Searching among crystals of space group P-43m for a target entropy at 298 K

Here we search 12 crystals of space group P-43m for an entropy at 298 K of 21.54 J/(K·mol of atoms) within 0.80 J/(K·mol of atoms). We run PBEsol calculations in VASP, one candidate after the other. We do know one thing in advance: the mean atomic mass of each candidate, listed below.

\begin{tabular}{lr}
\hline
candidate & mean atomic mass (u) \\
\hline
Si7Ge & 33.65 \\
In4AsP3 & 78.39 \\
Al3GaSb4 & 79.71 \\
Hf3TiNi4Sn4 & 107.75 \\
ZnHg3Se4 & 122.88 \\
Ga3BN4 & 34.50 \\
Al3InP4 & 39.96 \\
KNa7Se4 & 42.99 \\
Zn4S3O & 46.71 \\
Li4Zn4AsP3 & 38.09 \\
MgZn3Te4 & 91.36 \\
Mg4Ag4Sb3As & 80.74 \\
\hline
\end{tabular}

We can use what is known about crystals of space group P-43m. In earlier results, those with a higher mean atomic mass mostly had a higher entropy at 298 K, and we choose the next candidate accordingly. For In4AsP3, our first candidate, the calculation gives 33.98 J/(K·mol of atoms). That is too high, so we turn to a crystal with a lower mean atomic mass: Al3InP4, with 39.96 u. It gives 23.93 J/(K·mol of atoms). The result is above the target, so the next candidate should have a lower mean atomic mass. We take Si7Ge, whose mean atomic mass is 33.65 u, and get 21.05 J/(K·mol of atoms). So this crystal fits the target within the tolerance, and we stop here.